For CdS (rock salt), the share of Cd replaced by Hg is sought at which the density equals 9.174 g/cm³ to within 0.200 g/cm³. The density is calculated with r2SCAN using VASP 6.6.1. The accessible settings are limited to 0, 25, 50, 75 and 100 %, and the answer is therefore confined to these values.

The series began at 0 %, with a result of 5.897 g/cm³.

Because the first run was made at the extreme setting and its result was too low, the search can proceed in one direction only. The run at 50 % followed and gave 7.537 g/cm³.

A straight line through the last two runs reaches the target at about 100 %. The nearest available setting, 100 %, gave 9.138 g/cm³.

The result agrees with the target of 9.174 g/cm³ within the tolerance, so no further runs are needed. The search took three runs.

For reference, all runs are collected in the following table in chronological order.

```
share replaced (%)  density (g/cm³)
0                             5.897
50                            7.537
100                           9.138
```